It is to be determined at which pressure the mean nearest-neighbour distance of Lu2TlAg (Heusler) reaches 3.071 Å, within 0.004 Å. This is answered by calculations with optB88-vdW in VASP. Only the settings 0, 1.5, 3, 4.5 and 6 GPa are available for runs.

At 0 GPa, a value of 3.145 Å is obtained in the first run. Because pressure usually brings the atoms closer together and the current value is too high, 3 GPa is chosen for the next run. It yields 3.105 Å. The last two runs are joined by a straight line, which meets the target at roughly 5.5 GPa. A run at 6 GPa, the nearest available setting, yields 3.072 Å. With this result inside the tolerance, the search is complete after three runs.